### Which share of Ti replaced by Co gives Ti3InN (Pm-3m) the volume per atom we want

For Ti3InN (Pm-3m), I searched for the share of Ti replaced by Co that gives a volume per atom of 12.2 Å³, within 0.2 Å³. The runs used SevenNet-l3i5 in SevenNet 0.13.0. At the moment the only settings I can compute are 0, 16.7, 66.7, 83.3 and 100 %.

At 16.7 %, the first result is 14.2 Å³.

That is too high. One run doesn't show which way to go, so I made a second one at 66.7 %. It gives 12.3 Å³.

This is close enough to 12.2 Å³. The search ends after two runs.